Among 8 crystals that contain sulfur, the search looks for one with a Debye temperature of 354.34 K (within 8.00 K). Each candidate is calculated separately with SOGGA in VASP.

For every candidate, the mean atomic mass is already known. It is given in the following table.

\begin{tabular}{lrr}
\hline
candidate & structure & mean atomic mass (u) \\
\hline
HgS & wurtzite & 116 \\
W2S5O & I4/mmm & 68 \\
Al4SeC2S & I-4 & 30 \\
In4SeC2S & I-4 & 74 \\
MgZn2SeS2 & I-4m2 & 50 \\
Hg2SeS & Cm & 128 \\
Zn2BeSeS2 & I-4m2 & 47 \\
Lu4SeS3 & Pm-3m & 109 \\
\hline
\end{tabular}

Within crystals that contain sulfur, previous results show an opposite trend between the two properties: as the mean atomic mass increases, the Debye temperature mostly decreases. The next candidate is chosen with this in mind.

The search begins with In4SeC2S, which gives 297.82 K.

Too low, so the next choice is W2S5O, whose mean atomic mass is lower (68 u). The result is 353.10 K.

This crystal meets the target of 354.34 K, which ends the search.